# Candidates from crystals that contain titanium for a required minimum direct gap

Aim: among 9 crystals that contain titanium, find one with a minimum direct gap of 3.27 eV (tolerance 0.10 eV). Each candidate is calculated in turn with BEEF-vdW, using VASP 6.6.1. Mean nearest-neighbour distance for each candidate, from earlier calculations:

```
candidate            mean nearest-neighbour distance (Å)
BaTiO3 (R3m)                                       2.057
HfTiGe2O8 (I-4)                                    1.843
TiZnCu2Se2S2 (Fmm2)                                2.354
TiO2 (rutile)                                      1.966
TiO2 (C2/m)                                        1.866
TiAlAgTe4 (I-4)                                    2.681
TiO2 (I4_1/amd)                                    1.954
TiFe2Si (Heusler)                                  2.464
TiO2 (Fd-3m)                                       1.824
```

For crystals that contain titanium, a larger mean nearest-neighbour distance has mostly gone with a smaller minimum direct gap in earlier results. This guides the choice here.

1. Began with TiO2 (C2/m) and got 2.88 eV.
2. The value is too low, so the next pick has a smaller mean nearest-neighbour distance. TiO2 (Fd-3m), with 1.824 Å, gives 3.21 eV.

Match found: this is the crystal that was looked for. Search closed.